Task: find the thickness of a film with (010) faces that gave MgGeN2 (Pna2_1) an electron affinity of 3.18 eV, to within 0.01 eV. The calculations were done with PBE in VASP. Before these calculations, the crystal structures had been relaxed with PBEsol. Only 6.6, 10, 13.3 and 16.6 Å were open to calculation, so the answer had to be chosen from among these values.

At 13.3 Å, the first calculation gave 3.22 eV. As the first value was too high and its trend unknown, a second run was made at 6.6 Å, which gave 3.36 eV. The direction had been wrong. A run at 16.6 Å, on the other side, gave 3.18 eV. This fell within the tolerance, so the search was complete after three runs.